Using r2SCAN in the unnamed code, we look for the uniaxial strain along z that brings the pressure of BeTe (zinc blende) to −0.85 GPa, with a tolerance of 0.07 GPa. The available settings are limited to +0.5, +1, +1.5, +2, +2.5 and +3 %.

The first run, at +0.5 %, gives −0.28 GPa. Our current value is too high, and stretching a crystal lowers the pressure in it. The search therefore moves to +2 %, which gives −1.12 GPa. A straight line through the last two runs reaches the target at about +1.52 %. The nearest setting available is +1.5 %, which gives −0.85 GPa. This is close enough to the target, and no further runs are needed.